Our aim was to tune the biaxial strain in the (0001) plane until the volume per atom of GaIn3Se3S (P3m1) came within 0.1 Å³ of 26.7 Å³. All runs were done in CP2K with PBE+D3(BJ). The runs were limited to -2.4, 0, +1.2 and +2.4 %, so no other settings were available to us.

We started at +2.4 % and got 28.5 Å³.
Our current value is too high. From physics we expect that stretching a crystal usually gives it more volume. Following that, we chose +1.2 %, and it gave 28.0 Å³.
From a straight line through the last two runs we expect the target at about -1.9 %. The nearest setting is -2.4 %, giving 26.7 Å³.
That is within the tolerance, so the search stops here.